# Screening films that contain silicon for a given density of states near the Fermi level

The aim is to find, among 13 films that contain silicon, a crystal with a density of states near the Fermi level of 0.104 states/eV per atom, to within 0.020 states/eV per atom. Each candidate is calculated in turn with LDA in CP2K. I start from the mean nearest-neighbour distances of the candidates, which earlier calculations provide:

| candidate | crystal structure | film | mean nearest-neighbour distance (Å) |
|---|---|---|---|
| NiSi2(111) | fluorite | 15.7 Å | 2.294 |
| Al2Ni3Si(110) | – | 12 Å, Si at the surface | 2.389 |
| TiSi(001) | Pnma | 10.0 Å | 2.428 |
| Co3Ni2Si10(100) | C2/m | 10.8 Å | 2.253 |
| NiSi(001) | – | 8 Å, Si at the surface | 2.239 |
| TiSi2(001) | Fddd | 10.7 Å | 2.486 |
| SiGe2C(11-20) | P3m1 | 8.8 Å | 2.039 |
| LaCoSi(100) | – | 8 Å, Si at the surface | 2.430 |
| TiCoSi(100) | Pnma | 12.1 Å | 2.306 |
| La2GaCo2Si(100) | – | 8 Å, Ga at the surface | 2.438 |
| MoSiAs(001) | – | 8 Å, As at the surface | 2.589 |
| AlNi4Si3(001) | – | 11 Å, Al at the surface | 2.245 |
| AlMoSi(001) | – | 8 Å, Al at the surface | 2.560 |

Among films that contain silicon, a larger mean nearest-neighbour distance has mostly gone with a higher density of states near the Fermi level in earlier results. This guides which candidate I try next.

Starting with Al2Ni3Si(110), I obtain 0.402 states/eV per atom.

Too high. I pick NiSi(001), with a smaller mean nearest-neighbour distance of 2.239 Å, and get 0.401 states/eV per atom.

The result is above the target. Next is SiGe2C(11-20), whose mean nearest-neighbour distance is smaller at 2.039 Å. It gives 0.097 states/eV per atom.

This is the crystal I was looking for, so the search ends here.